# Finding the biaxial strain in the (0001) plane that gives Zn6Te3SeS2 (P31m) a chosen maximum zone-centre phonon frequency without LO shift

The task is to find the biaxial strain in the (0001) plane that brings the maximum zone-centre phonon frequency without LO shift of Zn6Te3SeS2 (P31m) to 281.2 cm⁻¹, within 0.8 cm⁻¹. Each run is a PET-OMat-S calculation in UPET 0.3.1. Only the settings -1.6, -0.8, 0, +0.8 and +1.6 % are open to us.

We begin at +1.6 %. The result is 274.7 cm⁻¹. The search starts at the edge of the range of settings. That first value is already too low. So every remaining candidate lies on one side. Next comes 0 %. The result is 278.9 cm⁻¹. Fitting a straight line to the last two runs gives about -0.88 %. So the next run is at -0.8 %. It gives 283.1 cm⁻¹. The target, 281.2 cm⁻¹, falls between the results for -0.8 % and 0 %. These two settings are neighbours. Neither run comes within the tolerance. -0.8 % is closest, with 283.1 cm⁻¹. Linear interpolation puts the target at about -0.44 %.

Below, each run appears once, in the order in which it was made.

| strain (%) | max. phonon at Γ, no LO shift (cm⁻¹) |
|---|---|
| 1.6 | 274.7 |
| 0 | 278.9 |
| -0.8 | 283.1 |